# Identifying a crystal with a prescribed density of states near the Fermi level among crystals that contain yttrium

The goal was to identify which of 12 crystals that contain yttrium has a density of states near the Fermi level of 0.467 states/eV per atom to within 0.040 states/eV per atom. For this purpose, the density of states near the Fermi level was calculated with WC in ABINIT 10.8.3, one candidate after another.

Values of the volume per atom for all candidates are available from earlier calculations and are listed below.

```json
[
  {"candidate": "YB6 (Pm-3m)", "volume per atom (Å³)": 9.715},
  {"candidate": "YGa2 (P6/mmm)", "volume per atom (Å³)": 20.272},
  {"candidate": "YSi2 (P6/mmm)", "volume per atom (Å³)": 18.671},
  {"candidate": "YSe (rock salt)", "volume per atom (Å³)": 23.088},
  {"candidate": "YAs (rock salt)", "volume per atom (Å³)": 23.814},
  {"candidate": "YZn (CsCl type)", "volume per atom (Å³)": 21.855},
  {"candidate": "YHg (CsCl type)", "volume per atom (Å³)": 24.678},
  {"candidate": "YS (rock salt)", "volume per atom (Å³)": 20.403},
  {"candidate": "YC6 (Pm-3m)", "volume per atom (Å³)": 9.034},
  {"candidate": "YTl (CsCl type)", "volume per atom (Å³)": 26.080},
  {"candidate": "YB2 (P6/mmm)", "volume per atom (Å³)": 11.857},
  {"candidate": "YMg (CsCl type)", "volume per atom (Å³)": 26.575}
]
```

For crystals that contain yttrium, a larger volume per atom has mostly been found alongside a higher density of states near the Fermi level in earlier results, which informed the order in which candidates were examined.

The first candidate, YB6, gives a density of states near the Fermi level of 0.121 states/eV per atom. As the value lies below the target, the search continued with YB2, which has a larger volume per atom of 11.857 Å³ and gives 0.329 states/eV per atom. The value falls short of the target, and we therefore selected YGa2, whose volume per atom of 20.272 Å³ is larger. Its calculation gives 0.412 states/eV per atom. Going by a linear estimate through the last two results, the target lies at a volume per atom near 25.848 Å³. Among the remaining crystals, YTl is closest with 26.080 Å³, and it gives 0.698 states/eV per atom. A straight line through the last two results puts the target at a volume per atom of about 21.389 Å³. Of those left, YZn comes nearest (21.855 Å³), and it gives 1.141 states/eV per atom. Unexpectedly in light of the rule of thumb, YZn brings the value further from the target, implying that more than the volume per atom is involved. We then continued the search. As the value lies above the target, the search continued with YS, which has a smaller volume per atom of 20.403 Å³ and gives 0.440 states/eV per atom. This crystal is therefore the one sought, and the search ended after six runs.